This section records a search for the share of Si replaced by Sn at which the mean nearest-neighbour distance of Si (diamond) equals 2.7684 Å to within 0.0300 Å. All runs used PBE in VASP. The answer has to come from runs at 0, 25, 50, 87.5 and 100 %, as I cannot run at any other setting.

A first calculation at 25 % gives 2.4539 Å.

That is too low, and one run does not show which way to go, so I made a second run at 50 %. It gives 2.6280 Å.

Drawing a straight line through the last two points puts the target at about 70 %. At 87.5 %, the closest available setting, the result is 2.7532 Å.

With this result the search is finished, after three runs in total.